Here the task is to pick, out of 10 films with (110) faces that contain silicon, one whose density of states near the Fermi level is 0.401 states/eV per atom, within 0.005 states/eV per atom. Each candidate is run separately with LDA in CP2K 2026.2. For each candidate, the mean nearest-neighbour distance is available from earlier calculations:

| candidate | crystal structure | film | mean nearest-neighbour distance (Å) |
|---|---|---|---|
| MoSi2(110) | I4/mmm | 9.1 Å | 2.52 |
| MoSiGe(110) | I4mm | 11.5 Å | 2.54 |
| ZrTiSi2Ge2(110) | F222 | 4.3 Å | 2.52 |
| NiSi(110) | Pmmn | 6.6 Å | 2.28 |
| CoNiSi4(110) | I4_1/amd | 3.8 Å | 2.26 |
| TiVSi4(110) | F222 | 4.0 Å | 2.47 |
| TiMoSi4(110) | F222 | 8.1 Å | 2.46 |
| Si2Sn(110) | I4_1/amd | 8.7 Å | 2.46 |
| CoSi2(110) | fluorite | 5.6 Å | 2.26 |
| Al2Ni3Si(110) | – | 12 Å, Si at the surface | 2.39 |

For films with (110) faces that contain silicon, earlier results suggest that a larger mean nearest-neighbour distance usually comes with a higher density of states near the Fermi level, so the choice follows that trend.

Starting with MoSi2(110), the result is 0.418 states/eV per atom.

Too high. Moving to a smaller mean nearest-neighbour distance, the next candidate is TiMoSi4(110) at 2.46 Å, giving 0.503 states/eV per atom.

Here TiMoSi4(110) breaks the rule of thumb, moving away from the target, so more than mean nearest-neighbour distance matters. Since the result is above the target, I picked NiSi(110), with a smaller mean nearest-neighbour distance of 2.28 Å, and got 0.301 states/eV per atom.

A straight line through the last two results puts the target at a mean nearest-neighbour distance of about 2.37 Å. Of those left, Al2Ni3Si(110) comes nearest (2.39 Å), and it gives 0.402 states/eV per atom.

This crystal matches 0.401 states/eV per atom within tolerance, which ends the search.